Goal: find the biaxial strain in the (100) plane at which NbP (I4_1md) has a density of 6.72 g/cm³ (±0.02 g/cm³). All runs used PET-MAD-S 1.6+D3(BJ) in UPET 0.3.1. Runs are only available at -4.5, -3, -1.5 and 0 %.

The first run, at 0 %, gives 6.55 g/cm³. Stretching a crystal usually lowers its density. With the current value too low, that points to -1.5 %, and the run there gives 6.67 g/cm³. Correct direction, too small a step. Next run at -3 %: 6.79 g/cm³. Neither -3 % nor -1.5 % gets within the tolerance of the target, although 6.72 g/cm³ lies between their results and no setting exists between them. -1.5 % is closest with 6.67 g/cm³, and interpolating between the two gives about -2.1 %.

Every run above is in the table below, in the order it was made.

| strain (%) | density (g/cm³) |
|---|---|
| 0 | 6.55 |
| -1.5 | 6.67 |
| -3 | 6.79 |